**Adjusting strain along [001] under uniaxial stress to reach a target band gap for GeSnO4 (I-4m2)**

At which strain along [001] under uniaxial stress does the band gap of GeSnO4 (I-4m2) reach 2.585 eV, within 0.010 eV? I answer this with HSE06@PBE calculations in GPAW. For the structures, I used the result of a relaxation with PBE done before these runs. Calculations can be run at -1.2, 0, +1.2 and +2.4 %, but not at values in between or beyond these.

The run at 0 % comes first and gives 2.651 eV. That is too high, and one run does not tell me which way to go, so I make a second run at +2.4 %. It gives 2.502 eV.

A linear estimate from the last two runs puts the target near +1.1 %, so I run at +1.2 %, the closest setting available. It gives 2.578 eV. The search is complete after three runs, as the result falls within the tolerance.